Finding the biaxial strain in the (001) plane that gives HfO2 (P4_2/nmc) the band gap we want

To find the biaxial strain in the (001) plane at which the band gap of HfO2 (P4_2/nmc) comes to 6.22 eV (within 0.01 eV), I did a series of G0W0@LDA calculations with ABINIT. For the geometries, I used structures relaxed with PBE. Keep in mind that the calculations can only be done at -0.75, 0, +0.75 and +1.5 %.

First I tried 0 % and got 6.45 eV. Too high, but with only one run I couldn't tell which way to move. A second run at +0.75 % gave 6.35 eV.

A linear estimate from the last two runs gives about +1.72 %. Running at +1.5 %, the nearest setting available, gave 6.22 eV. Since that falls inside the tolerance, no further runs were needed. In total it took three runs.